Target: a density of 4.10 g/cm³ for SrHfAl6O12 (C2), within 0.01 g/cm³. The setting varied is biaxial strain in the (001) plane, and each run uses PBE in VASP. No settings other than -1.5, -0.75, 0, +0.75 and +1.5 % are available for calculation.

The first run, at +0.75 %, gives 3.99 g/cm³. -0.75 % is chosen next because the value is too low and stretching a crystal usually lowers its density. It gives 4.10 g/cm³. The result is close enough to the target, and no further runs are needed.